**Searching crystals that contain germanium for a target Young's modulus**

Using r2SCAN in the unnamed plane-wave code, we calculate the Young's modulus of 13 crystals that contain germanium one after another until one reaches 223 GPa within 7 GPa.

For each candidate, the volume per atom is known from earlier calculations and appears in the table below.

| candidate | structure | volume per atom (Å³) |
|---|---|---|
| FeCoRuGe | F-43m | 12.5 |
| K2GeSnSb2 | P3m1 | 34.5 |
| Nb4GeC3 | P-43m | 16.3 |
| CoGe2 | I4/mcm | 13.7 |
| TaWGe | I4mm | 16.1 |
| HfZn2Ge | P4/mmm | 16.1 |
| VRuGe2 | Heusler | 14.2 |
| Sc2Zn4FeGe2 | I4/mmm | 16.9 |
| Mn4GeTe5 | R-3m | 25.6 |
| CaCdGeP2 | P6_3mc | 23.3 |
| SiGe | P-6m2 | 21.3 |
| W2Si3Ge | Amm2 | 13.8 |
| Ge7Sn | Pmn2_1 | 24.3 |

For crystals that contain germanium, earlier results link a larger volume per atom to a lower Young's modulus in most cases, which directs the search.

The search begins with CoGe2, which yields 197 GPa.

To bring the value up, we select FeCoRuGe, whose volume per atom of 12.5 Å³ is smaller, and obtain 224 GPa.

With this result, the search finds the crystal that matches the target of 223 GPa.